The band gap of InN (wurtzite) is to be brought to 0.769 eV, with a tolerance of 0.008 eV, by varying the pressure. All values are obtained from HSE06 calculations in VASP 6.6.1. Before the values were computed, the structures were relaxed with PBEsol. The settings at which a calculation may be performed are restricted to 0, 1.5, 3 and 6 GPa.

First, the calculation is carried out at 0 GPa. The result is 0.729 eV. The first run is made at an extreme setting and yields a value that is too low. The remaining settings all lie on one side of it, so 3 GPa is chosen next. The result is 0.814 eV. From a linear estimate based on the last two results, the target should be reached near 1.4 GPa. The run is therefore made at 1.5 GPa, the closest setting available, and 0.773 eV is obtained. The required value, 0.769 eV, is reproduced within the tolerance, and the search is concluded.